Among 10 films that contain arsenic, we are looking for one with a work function of 4.748 eV, within 0.040 eV. We compute the work function for one crystal after another, using PBE in Quantum ESPRESSO.

We start from what earlier calculations tell us about the mean nearest-neighbour distance of each candidate:

<table>
<tr><th>candidate</th><th>crystal structure</th><th>film</th><th>mean nearest-neighbour distance (Å)</th></tr>
<tr><td>SrCo2As2(101)</td><td>I4/mmm</td><td>7.5 Å</td><td>2.456</td></tr>
<tr><td>TiAs(11-20)</td><td>P6_3/mmc</td><td>9.1 Å</td><td>2.500</td></tr>
<tr><td>NiAs(11-20)</td><td>NiAs type</td><td>3.6 Å</td><td>2.336</td></tr>
<tr><td>Ta3Mo3As2N4(10-10)</td><td>–</td><td>8 Å, As at the surface</td><td>2.231</td></tr>
<tr><td>NbMnAs2(10-10)</td><td>–</td><td>9 Å, As at the surface</td><td>2.510</td></tr>
<tr><td>AlNi2As(010)</td><td>Pmc2_1</td><td>17.0 Å</td><td>2.358</td></tr>
<tr><td>BaNi2As2(110)</td><td>C2/m</td><td>11.8 Å</td><td>2.499</td></tr>
<tr><td>LaAs(001)</td><td>rock salt</td><td>15.5 Å</td><td>3.053</td></tr>
<tr><td>Rh3Ge2As(001)</td><td>–</td><td>10 Å, As at the surface</td><td>2.475</td></tr>
<tr><td>BeGeAsP(11-20)</td><td>R3m</td><td>5.7 Å</td><td>2.231</td></tr>
</table>

Earlier results give a useful rule for films that contain arsenic: where the mean nearest-neighbour distance is larger, the work function is mostly smaller. We let this guide the choice.

We begin with AlNi2As(010). The calculation gives 4.646 eV. This is below the target. The next crystal is NiAs(11-20), whose mean nearest-neighbour distance of 2.336 Å is smaller. It gives 4.611 eV. NiAs(11-20) doesn't follow the rule of thumb, since its result lies further from the target. So there is more to it than the mean nearest-neighbour distance. With the value below the target, Ta3Mo3As2N4(10-10) is tried next for its smaller mean nearest-neighbour distance of 2.231 Å. The result is 4.787 eV. So Ta3Mo3As2N4(10-10) is our crystal, with 4.787 eV, close enough to 4.748 eV. We needed three runs.